The aim is to find the biaxial strain in the (001) plane at which the volume per atom of Ta5NbSb2 (P-4m2) reaches 18.75 Å³, within 0.06 Å³, using LAK calculations in VASP. For now, the runs are limited to the settings -2, -1, 0, +1 and +2 %.

The search begins at 0 %, which gives 19.06 Å³. So far the result is too high. It is known that stretching a crystal usually gives it more volume. Following this, the search moves to -1 % and obtains 18.78 Å³. Being within the tolerance, this result concludes the search.